What biaxial strain in the (001) plane brings the density of Zn5SeS4 (I-4m2) to 4.403 g/cm³? We accept anything within 0.009 g/cm³ and find it with r2SCAN calculations in VASP. The settings we can run are -2.4, -1.2, 0, +1.2 and +2.4 %, and those are the only ones available to us.

The first run is at +1.2 %, and it gives 4.361 g/cm³. Here the physics tells us where to go: stretching a crystal usually lowers its density. Our value is too low, so we step to -1.2 % and get 4.445 g/cm³. The linear estimate from the last two runs is about 0.0 %. We take 0 %, the nearest setting we have, which gives 4.401 g/cm³. That is within the tolerance of the target, so the search ends here.